Calculations with rVV10, run in the unnamed plane-wave code, are made one candidate at a time to find which of 10 point defects in crystals that contain sulfur reaches a change in volume per atom of 0.301 %, within 0.060 %. The table lists the distance to the site's neighbours of each candidate, taken from earlier calculations.

\begin{tabular}{lrrr}
\hline
candidate & crystal structure & defect & mean distance to neighbours (Å) \\
\hline
W2Se3S & P3m1 & N-doped, cell of 24 atoms & 2.030 \\
WMoS4 & Cm & As-doped, cell of 36 atoms & 2.580 \\
Bi2Te2S & R-3m & Br-doped, cell of 35 atoms & 3.140 \\
V3WTe4S4 & P3m1 & 6.25\% I & 2.706 \\
Hf2PtS6 & P-3m1 & As-doped, cell of 36 atoms & 2.680 \\
Ge2SeS & Pmn2\_1 & N-doped, cell of 32 atoms & 1.963 \\
ZrPtTeS3 & P3m1 & 3.7\% As & 2.546 \\
WMoSe3S & Pmn2\_1 & Fe-doped, cell of 24 atoms & 2.493 \\
NbS3 & P-1 & W-doped, cell of 32 atoms & 2.555 \\
SnS2 & P6\_3mc & Au-doped, cell of 54 atoms & 2.564 \\
\hline
\end{tabular}

Within point defects in crystals that contain sulfur, those with a larger distance to the site's neighbours have mostly shown a larger change in volume per atom in earlier results, and this guides the search.

Calculating N-doped Ge2SeS first gives a change in volume per atom of −1.282 %. To bring the value up, the search moves to a larger distance to the site's neighbours. With 2.706 Å, V3WTe4S4 with 6.25% I is chosen, and it gives 0.240 %. The value falls short of the target, so the next choice is Br-doped Bi2Te2S, whose distance to the site's neighbours is larger at 3.140 Å. Its result is 0.286 %. With this result, the search has found its crystal after three runs.